### Finding a target density among crystals that contain niobium

The task: find, among 12 crystals that contain niobium, a crystal whose density equals 7.524 g/cm³ to within 0.300 g/cm³. PBEsol calculations in VASP 6.6.1 handle one candidate at a time.

The table below lists the known mean atomic mass of each candidate.

\begin{tabular}{lrr}
\hline
candidate & structure & mean atomic mass (u) \\
\hline
TiNb2VO8 & Cm & 34.4 \\
TiNb3O8 & C222 & 37.9 \\
TiNbH4 & R-3m & 24.1 \\
Ta3NbN4 & C2/c & 86.5 \\
HfNb3Si4 & Pmmm & 71.2 \\
Ca2LaNbO6 & Fm-3m & 40.8 \\
LaYNb2O8 & C2 & 45.1 \\
TiTa3Nb2C3 & Cm & 90.3 \\
TaNbCrMoC2 & P3m1 & 74.3 \\
Nb2Al3Co3 & P-4m2 & 55.4 \\
TaNbRu6 & P4/mmm & 110.0 \\
ZrHf3Nb2C3N3 & Pm & 74.2 \\
\hline
\end{tabular}

Earlier results for crystals that contain niobium show that those with a higher mean atomic mass mostly have a higher density. We use this to guide the choice.

1. A first calculation for TiNbH4 yields 5.457 g/cm³.
2. That is too low, so we take a crystal with a higher mean atomic mass: Ca2LaNbO6, with 40.8 u. It gives 4.399 g/cm³.
3. The rule of thumb fails for Ca2LaNbO6: its result moves away from the target. The mean atomic mass is not all that counts, and the search continues. We need a higher mean atomic mass and take ZrHf3Nb2C3N3, with 74.2 u. It returns 10.715 g/cm³.
4. A straight line through the last two results places the target at a mean atomic mass of about 57.3 u. Among the remaining candidates, Nb2Al3Co3 comes nearest, with 55.4 u, and gives 6.833 g/cm³.
5. The value lies below the target, so the next candidate has a higher mean atomic mass: HfNb3Si4 at 71.2 u, giving 7.488 g/cm³.

With this the target 7.524 g/cm³ is reached, and this crystal is our answer. The search uses five runs.